Which of 11 crystals of space group R3 has a longitudinal speed of sound of 5.587 km/s, within 0.080 km/s? I calculate the longitudinal speed of sound with PET-OMat-S in UPET, one candidate at a time. Here is the volume per atom of each candidate, as known from previous calculations.

```
candidate,volume per atom (Å³)
Mg2NbAlS6,20.49
MgCdGePbO6,12.08
Ti2CoNiO6,10.46
Fe2RuBiO6,11.97
Ti2FeNiO6,10.64
Al9Co4Ni2,13.71
FeRe3Si4,13.28
Co3IrSi4,11.63
Ni3SeS,14.21
Ge3Sn3N8,13.58
Fe3SeO6,11.31
```

Earlier results for crystals of space group R3 show that those with a larger volume per atom mostly have a lower longitudinal speed of sound. I use this to choose the next candidate.

My first calculation is for Mg2NbAlS6, which gives 5.153 km/s. Since the value is too low, I move to Ni3SeS, whose volume per atom is smaller at 14.21 Å³. The result is 5.168 km/s. Too low. The next candidate should have a smaller volume per atom, so I pick FeRe3Si4 (13.28 Å³), which gives 5.572 km/s. This is the crystal I was after, which ends the search.